Among 11 crystals of space group P-3m1 that contain carbon, we search for a minimum optical phonon frequency of 43 cm⁻¹, with a tolerance of 3 cm⁻¹. The minimum optical phonon frequency is calculated for one candidate after another, with PET-OMAD-S in UPET 0.3.1.

We already have the bulk modulus for each candidate from earlier calculations. Here they are.

\begin{tabular}{lr}
\hline
candidate & bulk modulus (GPa) \\
\hline
MgTl2C2 & 62.41 \\
Hf2TaC3 & 255.18 \\
NbGaC2 & 173.38 \\
Zr2Nb4C3 & 162.35 \\
Ti3Mo3P4C2 & 206.85 \\
Zr3Hf3Al6C10 & 195.42 \\
TaNb2C3 & 281.53 \\
Rb2PdC2 & 34.21 \\
TiTa5C6 & 292.57 \\
ZrHf2C3 & 224.51 \\
Ti2VCN2 & 278.67 \\
\hline
\end{tabular}

I used a trend from earlier results for crystals of space group P-3m1 that contain carbon. In these, a higher bulk modulus mostly comes with a higher minimum optical phonon frequency.

Our first candidate is NbGaC2, with a calculated minimum optical phonon frequency of 88 cm⁻¹. This is too high. So we pick a crystal with a lower bulk modulus: MgTl2C2, with 62.41 GPa. It gives 44 cm⁻¹. This result is within the tolerance, so the search is over. This is the crystal we wanted.